At which biaxial strain in the (0001) plane does the maximum zone-centre phonon frequency without LO shift of SnSe2 (CdI2 type) reach 247 cm⁻¹, within 1 cm⁻¹? Calculations with PBE+D3(BJ) in GPAW answer this. Runs are possible at -1, 0, +1 and +2 %, and not at any setting in between.

The result of the first run, at 0 %, is 241 cm⁻¹. With the result too low and only one point so far, a second run at +1 % is needed. It yields 236 cm⁻¹. Drawing a straight line through the two latest points puts the target at roughly -1.2 %. At -1 %, the nearest available setting, the result is 247 cm⁻¹. This is close enough to the target to fall within the tolerance, and the search finishes with three runs.